**Search over biaxial strain in the (001) plane for a target density of ZnCdHgTe3 (Imm2)**

Runs with Stillinger-Weber in LAMMPS 22 Jul 2025 were carried out on ZnCdHgTe3 (Imm2) to find the biaxial strain in the (001) plane that gives a density of 6.777 g/cm³, within 0.020 g/cm³. Only the settings -3, -1.5, 0, +1.5 and +3 % are available for the runs.

A first run was made at 0 %, giving 6.603 g/cm³. The result so far is too low. Given that stretching a crystal usually lowers its density, the appropriate next setting is -3 %, and the value obtained with it is 6.787 g/cm³. The tolerance is met, so the search is ended here.